**Pressure and the band gap of NaLaTi2O6 (Pmm2)**

Calculations with PBE in CP2K 2026.2 were used to find at which pressure the band gap of NaLaTi2O6 (Pmm2) came to 2.06 eV, within 0.01 eV. The structures used here had first been relaxed with LDA. No runs were possible at settings other than 0, 2.5, 5, 7.5 and 10 GPa.

The search began at 0 GPa, which gave 1.97 eV. Because the first run had already used an extreme setting and its value was too low, the search could only move in one direction. The next run used 2.5 GPa, which gave 2.01 eV. The straight line through the two latest points met the target at about 5.6 GPa. At 5 GPa, the nearest available setting, the result was 2.03 eV. The last step went the right way but not far enough, so the next run was at 7.5 GPa, further on. It gave 2.06 eV. That value was close enough to 2.06 eV, and the search stopped there, having taken four runs.